To establish the biaxial strain in the (001) plane that gives NiAg5Sn2 (Pm) a volume per atom of 18.37 Å³, within 0.02 Å³, a series of PBE calculations is run in VASP. Calculations are available only at -1.5, -0.75, 0, +0.75 and +1.5 %.

The first run, at +1.5 %, gives 18.49 Å³.

The value obtained so far is too high. Since stretching a crystal usually gives it more volume, the next setting is 0 %, which gives 18.28 Å³.

A straight line through the two most recent results suggests the target near +0.64 %. The closest available setting is at +0.75 %, and there the value is 18.37 Å³.

The run at +0.75 %, giving 18.37 Å³, satisfies the target. The search is complete after three runs.